At which thickness of a film with (110) faces does the minimum direct gap of ZnSe (zinc blende) reach 2.74 eV, within 0.04 eV? This is answered here by calculations with HSE06@PBE in GPAW 26.7.0. These calculations start from structures that had already been relaxed with PBEsol. For reference, the available settings are 4, 8, 12 and 15.9 Å, and no others.

We begin at 8 Å, which gives 2.91 eV.

Since the result is too high and the direction is not yet known, the next run is at 12 Å. It yields 2.74 eV.

This lies within the tolerance, so the search ends after two runs.